# Finding the biaxial strain in the (0001) plane that gives AlInFe2Co4 (R-3m) a target density

Aim: find the biaxial strain in the (0001) plane at which AlInFe2Co4 (R-3m) has a density of 7.876 g/cm³, within 0.020 g/cm³, using PBE in the unnamed code. Settings are limited to 0, +1.2, +2.4 and +3.6 %.

At 0 %, the first run gives 8.141 g/cm³. The value so far is too high. Since stretching a crystal usually lowers its density, the next run uses +1.2 %, which gives 8.012 g/cm³. From the last two runs, a straight line points to about +2.5 %. Running at the nearest setting, +2.4 %, gives 7.878 g/cm³. That is close enough to the target of 7.876 g/cm³, and the search stops after three runs.